I look among 10 crystals of three elements for one with a formation energy of -1.1103 eV/atom within 0.0600 eV/atom, calculating each candidate in turn with PBEsol in VASP.

Each candidate's mean atomic mass is known beforehand and appears below.

| candidate | structure | mean atomic mass (u) |
|---|---|---|
| YInCo2 | Pmma | 80.4 |
| Ge2SnPb3 | P3m1 | 147.6 |
| Rb4ZrSe4 | P-43m | 83.2 |
| Ni2PdSb4 | C2/m | 101.5 |
| CrMoAs4 | P2/m | 74.6 |
| Ti6GaAs | P-6m2 | 54.0 |
| InPO4 | I4_1/amd | 35.0 |
| Mg3CdS4 | Cm | 39.2 |
| Al4SbAs3 | Cm | 56.8 |
| Sc3InN4 | Pm-3m | 38.2 |

My choice was guided by earlier results for crystals of three elements. In these, a higher mean atomic mass mostly comes with a higher formation energy.

For Ti6GaAs, the first candidate, I get -0.4477 eV/atom.

That is too high, so I take a crystal with a lower mean atomic mass next: InPO4, with 35.0 u. It gives -2.0755 eV/atom.

From a straight line through the last two points, the target should lie at a mean atomic mass of about 46.3 u. Among the remaining crystals, Mg3CdS4 at 39.2 u is closest. It gives -1.2199 eV/atom.

I am ending the search without a match. From the results so far and the rule that guided the search, the crystal I want should have a mean atomic mass between 39.2 u and 54.0 u, but none of the untried candidates falls in that range. The closest result was that of Mg3CdS4, at -1.2199 eV/atom.